**Search among crystals that contain tin for a set density**

The aim is to find, among 10 crystals that contain tin, one with a density of 6.2 g/cm³ to within 0.1 g/cm³. Each candidate is calculated in turn with SevenNet-0 in SevenNet. The table below lists the mean atomic mass of each candidate, which is already known:

```
candidate   structure  mean atomic mass (u)
Rb2SnBr6        Fm-3m                 85.45
MgZnSn2O6      Pmc2_1                 42.31
Ba2Sn3PbO9     P4/mmm                 65.47
InAgSn2O6       I-42m                 55.61
Si3SnO8          P3m1                 27.58
HfGe2SnO8        P2/m                 47.54
PbSnS2           R-3m                 97.51
Hf5CuSn3     P6_3/mcm                145.79
Sn6O            P-31m                104.04
MgZnSn2As4       Aem2                 78.35
```

In earlier results for crystals that contain tin, the mean atomic mass and the density mostly rose together, with a higher mean atomic mass matching a higher density. This informs which candidate comes next.

The first result, for InAgSn2O6, is 7.2 g/cm³. Since the value is above the target, we turn to HfGe2SnO8, with a lower mean atomic mass of 47.54 u. It returns 7.1 g/cm³. Too high. The next choice is MgZnSn2O6, whose mean atomic mass of 42.31 u is lower, and its result is 6.1 g/cm³. With this, the crystal that was looked for is found.